For TiVGe2 (Pmmm), we search for the pressure that gives a mean nearest-neighbour distance of 2.5619 Å within 0.0010 Å. The calculations use PBEsol in VASP. The available settings are 0, 1.5, 3, 4.5 and 6 GPa, and no others.

At 3 GPa, the first run yields 2.5490 Å. So far the result is too low, and pressure usually brings the atoms closer together. The search therefore continues with 0 GPa and obtains 2.5615 Å. This lies within the tolerance of the target, so the search ends.